For AlCo (CsCl type), which share of Co replaced by Rh gives a density of 6.30 g/cm³, within 0.09 g/cm³? We answer this with calculations in VASP, using PBEsol. Calculations can be run only at the following settings: 0, 33.3, 66.7 and 100 %.

The first run, at 100 %, gives 8.21 g/cm³. With the first setting already at the limit of the range and its result too high, every remaining candidate lies on one side. Next in line is 66.7 %, with a result of 7.61 g/cm³. Moving in the same direction, since the last step did not go far enough, we try 0 % and obtain 6.34 g/cm³. The result falls within the tolerance, so no further runs are needed. In all, three runs were made.